### Which of the crystals that contain zinc has the required band gap

Target: a band gap of 4.31 eV, within 0.20 eV, among 13 crystals that contain zinc. Candidates were calculated one by one with HSE06 in the unnamed plane-wave code. The crystal structures had been relaxed beforehand with PBE. Known values of the mean atomic mass for the candidates are as follows.

```json
[
  {"candidate": "MgZn3Cd2O6", "structure": "C2", "mean atomic mass (u)": 45},
  {"candidate": "Mg6ZnS7", "structure": "R-3m", "mean atomic mass (u)": 31},
  {"candidate": "TiZnO3", "structure": "Pna2_1", "mean atomic mass (u)": 32},
  {"candidate": "ZnHgSe2", "structure": "R3m", "mean atomic mass (u)": 106},
  {"candidate": "ZnCdBi4", "structure": "F222", "mean atomic mass (u)": 169},
  {"candidate": "HfZnO3", "structure": "Cm", "mean atomic mass (u)": 58},
  {"candidate": "Zn3Be2Te3Se2", "structure": "R3m", "mean atomic mass (u)": 75},
  {"candidate": "Mg3Zn4CdO8", "structure": "Pm", "mean atomic mass (u)": 36},
  {"candidate": "Sc2Zn2CdO6", "structure": "R3m", "mean atomic mass (u)": 39},
  {"candidate": "Cs2ZnMoF6", "structure": "Fm-3m", "mean atomic mass (u)": 54},
  {"candidate": "Mg2Zn3CdSe3S3", "structure": "P31m", "mean atomic mass (u)": 58},
  {"candidate": "ZnHgTeSe", "structure": "P3m1", "mean atomic mass (u)": 118},
  {"candidate": "ZnCuSn2O6", "structure": "R3", "mean atomic mass (u)": 46}
]
```

Earlier results for crystals that contain zinc suggest that the band gap is mostly smaller where the mean atomic mass is higher, and the search uses this as a guide.

1. The search starts with Cs2ZnMoF6, giving 0.00 eV.
2. Too low. A lower mean atomic mass should help, so TiZnO3 (32 u) comes next, giving 4.49 eV.

This crystal matches the target of 4.31 eV, and the search stops.